To find the share of O replaced by Se that gives GeO2 (P3_121) a maximum gap near the Fermi level of 1.832 eV (within 0.030 eV), we ran a series of PBEsol calculations in the unnamed code. Only the settings 0, 2.08, 4.17 and 16.67 % can be used here, so any value in between has to be judged from these runs.

We start at 2.08 %. This gives 1.892 eV. Too high. One run is not enough to know which way to go, so the next run is at 16.67 %. It gives 1.639 eV. Fitting a straight line to the last two runs gives about 5.5 %. The nearest available setting, 4.17 %, yields 1.823 eV. With 1.823 eV at 4.17 %, the value is close enough to 1.832 eV, and the search ends.